Finding the biaxial strain in the (10-10) plane that gives AlAgS2 (P3m1) a chosen strain normal to the plane

We want to find the biaxial strain in the (10-10) plane at which AlAgS2 (P3m1) has a strain normal to the plane of -0.8 %, give or take 0.1 %. To find it, we run PBEsol calculations in VASP. The available settings are limited to -1, -0.5, +0.5 and +1 %.

The first calculation is done at -1 %. It comes out at 0.9 %. Our current value is too high, and a crystal that is stretched in a plane usually gets thinner across it. The search therefore moves to -0.5 %, which gives 0.4 %. From a straight line through the previous two runs, the estimate is about +0.70 %. The next run is at +0.5 %, as near to it as we can get, giving -0.4 %. The last two runs, joined by a straight line, put the target at roughly +1.00 %. At +1 %, the closest setting to that, the result is -0.8 %. The result falls within the tolerance, so the search is finished after four runs.